With MACE-MPA-0 in MACE, the formation energy of 13 crystals that contain niobium is calculated in turn to find one within 0.040 eV/atom of -0.170 eV/atom. Earlier calculations give the mean nearest-neighbour distance of each candidate:

| candidate | mean nearest-neighbour distance (Å) |
|---|---|
| Ti2TaNbCu2Ru2 (Pmm2) | 2.62 |
| TaNbN (P31m) | 2.16 |
| NbVCN (R3m) | 2.12 |
| TaNbN2 (P4/mmm) | 2.22 |
| BaNbAsO6 (P312) | 1.99 |
| Nb2Co3Pt3 (P-4m2) | 2.69 |
| NbW2Si6 (C222) | 2.56 |
| ZrNbC2 (Pmmn) | 2.28 |
| Ti3Nb2Cr3N8 (Pm) | 2.08 |
| Nb5Co11 (P4mm) | 2.58 |
| Nb6InSn (Pm-3) | 2.75 |
| NbCo3 (P6_3/mmc) | 2.50 |
| NbPt2 (I4/mmm) | 2.78 |

In earlier results for crystals that contain niobium, mean nearest-neighbour distance and formation energy mostly rise together, a larger mean nearest-neighbour distance coming with a higher formation energy. The next candidate is chosen accordingly.

First comes TaNbN, which gives -0.892 eV/atom.

The value is too low, so NbCo3 is tried next for its larger mean nearest-neighbour distance of 2.50 Å. It gives -0.151 eV/atom.

The search therefore ends here with the crystal sought.